We require the biaxial strain in its plane that brings the ionisation energy of GaSbBr6 (single layer) to 6.75 eV (tolerance 0.02 eV). Runs were made with GPAW 26.7.0 at the PBE level. Only the settings 0, +1.5, +3 and +6 % are available for calculation.

The first run, at 0 %, gives 6.68 eV. The initial run was made at a limit of the range, and its value is below the target. With only one side left to explore, the next run is +3 %. The result is 6.84 eV. On a linear estimate the target lies at roughly +1.3 %, so the next run was at +1.5 %. It gives 6.76 eV. This meets the target of 6.75 eV within tolerance. The search is complete after three runs.